### Finding the pressure that gives MgTe (wurtzite) a target band gap

Here I determine, with PBE+D3(BJ) calculations in VASP, the pressure at which MgTe (wurtzite) has a band gap of 2.75 eV within 0.02 eV. The available settings are 0, 1, 2, 3 and 4 GPa, and I have no runs between them.

The first run, at 0 GPa, gives 2.57 eV. The first run uses the setting at one end of the range and gives a value that is too low. Only settings on one side remain, so 2 GPa comes next. It gives 2.80 eV.

The results at 0 GPa and 2 GPa bracket the target. At 1 GPa, between the two, I get 2.69 eV. I could not find a setting within the tolerance. 1 GPa and 2 GPa are adjacent settings whose results bracket 2.75 eV, yet both miss it. 2 GPa comes closest, at 2.80 eV. Interpolating linearly between them puts the target at about 1.5 GPa.